Selecting from crystals that contain silver by their formation energy

Here we search among 12 crystals that contain silver for one with a formation energy of -0.677 eV/atom, within 0.040 eV/atom. Each candidate is calculated in turn with PBEsol in VASP 6.6.1.

The mean atomic mass of each candidate is already known and is listed below.

```json
[
  {"candidate": "Cu5Ag3O4", "structure": "C2", "mean atomic mass (u)": 58.8},
  {"candidate": "Ag4BN2Cl", "structure": "P4/mmm", "mean atomic mass (u)": 63.2},
  {"candidate": "ScInAg2F6", "structure": "Fm-3m", "mean atomic mass (u)": 49.0},
  {"candidate": "InAgTeSe", "structure": "Pc", "mean atomic mass (u)": 107.3},
  {"candidate": "Li3Ce2Ag", "structure": "R-3m", "mean atomic mass (u)": 68.2},
  {"candidate": "InAgAu2", "structure": "I-4m2", "mean atomic mass (u)": 154.2},
  {"candidate": "Co2AgPd", "structure": "P2/m", "mean atomic mass (u)": 83.0},
  {"candidate": "NiAg2", "structure": "Immm", "mean atomic mass (u)": 91.5},
  {"candidate": "Al2Ag2Se3S", "structure": "C2", "mean atomic mass (u)": 67.3},
  {"candidate": "VAgS2", "structure": "R-3m", "mean atomic mass (u)": 55.7},
  {"candidate": "ZnAlCdAgS4", "structure": "I-4", "mean atomic mass (u)": 55.1},
  {"candidate": "ScAg2SbS4", "structure": "P2/m", "mean atomic mass (u)": 63.8}
]
```

Earlier results for crystals that contain silver show that those with a higher mean atomic mass mostly have a higher formation energy, and we use this to guide the choice. For the first candidate, Ag4BN2Cl, the calculation gives 0.222 eV/atom. The value is too high. ZnAlCdAgS4 has a lower mean atomic mass, namely 55.1 u, so it comes next, giving -0.737 eV/atom. From the last two results, a straight line reaches the target at a mean atomic mass of about 55.6 u. We take VAgS2 (55.7 u), the nearest remaining candidate, and get -0.682 eV/atom. This is the crystal we were looking for, and the search ends here.